Which of the 12 crystals of space group Cm has a band gap of 1.366 eV, give or take 0.090 eV? I checked one candidate at a time with LDA calculations in GPAW 26.7.0. Relaxation of the structures was done earlier, with PBEsol. The table gives the mean atomic mass, known beforehand, for each candidate.

\begin{tabular}{lr}
\hline
candidate & mean atomic mass (u) \\
\hline
In6BiSb2P3 & 102.9 \\
TaVSb2O10 & 45.4 \\
TaNb3P4 & 72.9 \\
Al3Ga4Sb3N4 & 55.8 \\
MgZnO2 & 30.4 \\
Al2GaIn3Sb6 & 99.9 \\
HfSnPb4Sb2O13 & 75.1 \\
BaZr2PbO6 & 62.3 \\
MnHgSeS & 91.6 \\
Al12BiSb4AsP6 & 53.4 \\
AlGa5N6 & 38.3 \\
ScAlGaInS6 & 44.9 \\
\hline
\end{tabular}

Earlier results for crystals of space group Cm show that those with a higher mean atomic mass mostly have a smaller band gap, so I used that to guide the choice.

First up was MnHgSeS, with a result of 0.000 eV.

That is too low, so the next candidate needed a lower mean atomic mass: Al3Ga4Sb3N4, with 55.8 u. It gave 0.000 eV.

Since the result was too low, I moved to a crystal with a lower mean atomic mass, AlGa5N6 (38.3 u), and got 2.248 eV.

A linear estimate from the last two results gives a mean atomic mass of about 45.2 u. The nearest candidate still left was TaVSb2O10 (45.4 u), which gave 1.104 eV.

A straight line through the last two results puts the target at a mean atomic mass of about 43.8 u. Of the candidates left, ScAlGaInS6 comes nearest (44.9 u), and it gave 1.300 eV.

This one fits, and the search ended after five runs.